Finding the biaxial strain in the (010) plane that gives ZrHf3 (Pmm2) a chosen strain normal to the plane

We seek the biaxial strain in the (010) plane at which ZrHf3 (Pmm2) has a strain normal to the plane of −0.952 %, to within 0.200 %, and we use PBEsol in CP2K to find it. Our calculations admit no settings other than -2.4, -1.2, +1.2 and +2.4 %.

A first calculation at −1.2 % returns 0.853 %. So far the value is too high. Given that a crystal that is stretched in a plane usually gets thinner across it, the search turns to +1.2 %, where the calculation yields −0.816 %. This lies within the tolerance, and the search ends after two runs.